### Solution: choosing one of the crystals of space group I-4 by its mean nearest-neighbour distance

Problem: which of 14 crystals of space group I-4 has a mean nearest-neighbour distance of 1.962 Å, within 0.030 Å? I calculate the mean nearest-neighbour distance with SevenNet-0 in SevenNet, one candidate at a time.

The mean atomic mass of each candidate is already known and listed below.

```
candidate   mean atomic mass (u)
BaHfSnPbO6                 73.77
AlIn4P5                    64.11
ZrHfTiGeO8                 43.18
Zr2TiSiO8                  32.20
AlIn4Sb5                  109.51
Mg2SiSnAs4                 61.89
MgAg2SiTe4                 97.32
Zn4SiSnO8                  38.31
AgGe2BiP4                  73.25
Ga2CdS4                    54.30
AlIn4As5                   86.09
HfTiSi2O8                  34.21
AlGaIn2N4                  47.80
TaOsSb2O8                  61.89
```

I choose using a trend from earlier results for crystals of space group I-4: where the mean atomic mass is higher, the mean nearest-neighbour distance is mostly larger as well.

For AlIn4Sb5, my first candidate, I obtain 2.794 Å.

To bring the value down I need a lower mean atomic mass, so I calculate Ga2CdS4 (54.30 u) and find 2.345 Å.

The result is above the target. Next I try Zr2TiSiO8, whose mean atomic mass is lower (32.20 u), and obtain 1.829 Å.

Linear estimate: a mean atomic mass of about 37.90 u. Among the remaining crystals Zn4SiSnO8 is closest, with 38.31 u, and I find 1.856 Å.

The value is too low, so the next candidate is ZrHfTiGeO8, with a higher mean atomic mass of 43.18 u. It yields 1.883 Å.

Since that falls short, I pick AlGaIn2N4, with the higher mean atomic mass of 47.80 u. Its result is 1.991 Å.

With this I have found the crystal for the target of 1.962 Å after six runs.